Tuning the volume per atom of ScPb2SbO6 (P4/mmm) by pressure

Goal: a volume per atom of 13.412 Å³ for ScPb2SbO6 (P4/mmm), within 0.030 Å³, set by pressure. All runs are PBE calculations in the unnamed code. Calculations can be set up at 0, 2, 4, 6 and 8 GPa and at no other settings.

Run 1 is at 0 GPa: 13.783 Å³. The current value is too high, and pressure lowers the volume per atom. The search therefore moves to 4 GPa. The result there is 13.420 Å³. This is close enough to 13.412 Å³. The search is complete.